The question here concerns W2Mo2SeS7 (P3m1): what biaxial strain in the (0001) plane brings its in-plane stress to -5.89 GPa, give or take 0.50 GPa? Calculations with SevenNet-l3i5+D3(BJ), carried out in SevenNet, provide the answer. Runs can be made at -2, -1, +1 and +2 %, but not at values in between or beyond these.

The search opens with a run at +2 %, and the result is 4.94 GPa. The result up to this point is too high. It is known that more stretching needs more tensile stress, so the setting has to be shifted accordingly, and with -1 % the calculation gives -2.78 GPa. A straight line through the last two runs reaches the target at about -2.2 %. The nearest available setting is -2 %, and there the result is -5.83 GPa. With this result inside the tolerance, the search stops, having taken three runs in total.